## Search for the strain along [001] under uniaxial stress that gives Si2GeN4 (Pm) the wanted volume per atom

For Si2GeN4 (Pm), the strain along [001] under uniaxial stress was sought at which the calculated volume per atom equals 11.19 Å³ within 0.01 Å³. All runs used PBE in VASP. At -3, -2, -1 and 0 %, and at no other setting, runs could be performed.

Starting at 0 %, the calculation yields 11.28 Å³.

The value obtained so far is too high. Since stretching a crystal usually gives it more volume, the next run uses −1 %, which gives 11.23 Å³.

From a straight line through the two most recent results, the target should be met at roughly −1.8 %. At −2 %, the nearest available setting, the result is 11.19 Å³.

With 11.19 Å³ at −2 %, the target is met after three runs.

Listed in the following table, in the order in which they were carried out, are all runs described above.

```
strain (%)  volume per atom (Å³)
0                          11.28
−1                         11.23
−2                         11.19
```